The question is which number of layers brings the electron affinity of WMoSe2S2 (Cm) to 4.15 eV, within 0.01 eV. Each run uses PBEsol in VASP. The geometries come from an earlier relaxation with r2SCAN+D3(BJ). Available settings for runs: 1, 2, 3 and 5 layers, and none in between.

At 1 layer, the result is 4.01 eV. The first run used the extreme setting and gave a value that is too low, so only settings on one side remain. The next is 2 layers, which gives 4.06 eV. Right direction, too short a step. The next run, at 3 layers, gives 4.10 eV. The last step went the right way but not far enough. At 5 layers, further on, the result is 4.15 eV. This is within tolerance of the target, 4.15 eV, and the search ends after four runs.

The table below lists each run in the order it was made.

\begin{tabular}{lr}
\hline
layers & electron affinity (eV) \\
\hline
1 & 4.01 \\
2 & 4.06 \\
3 & 4.10 \\
5 & 4.15 \\
\hline
\end{tabular}